This search aimed to find, among 14 crystals of space group Cmc2_1, one whose volume per atom came within 0.90 Å³ of 10.23 Å³. Each candidate was calculated in turn with PBE using VASP.

The following table lists the known mean atomic mass of each candidate.

```json
[
  {"candidate": "Si2Bi2Se", "mean atomic mass (u)": 110.62},
  {"candidate": "Cs2S3", "mean atomic mass (u)": 72.40},
  {"candidate": "Be2CdTe3", "mean atomic mass (u)": 85.54},
  {"candidate": "Mg2ZnS3", "mean atomic mass (u)": 35.03},
  {"candidate": "MgH2", "mean atomic mass (u)": 8.77},
  {"candidate": "Al3BN2", "mean atomic mass (u)": 19.96},
  {"candidate": "TiPbO4", "mean atomic mass (u)": 53.18},
  {"candidate": "AlIn2N3", "mean atomic mass (u)": 49.77},
  {"candidate": "MgGe2N3", "mean atomic mass (u)": 35.26},
  {"candidate": "Al", "mean atomic mass (u)": 26.98},
  {"candidate": "Mg2ZnO3", "mean atomic mass (u)": 27.00},
  {"candidate": "AlN", "mean atomic mass (u)": 20.49},
  {"candidate": "In2Te2O", "mean atomic mass (u)": 100.17},
  {"candidate": "Sc2BSb3", "mean atomic mass (u)": 77.67}
]
```

The choice was guided by earlier results for crystals of space group Cmc2_1, in which a higher mean atomic mass mostly went with a larger volume per atom.

1. The search began with Mg2ZnS3, which gave 22.04 Å³.
2. As the result lay above the target, MgH2 was taken next for its lower mean atomic mass of 8.77 u, and it gave 9.75 Å³.

This crystal therefore matched the target of 10.23 Å³, and the search was complete after two runs.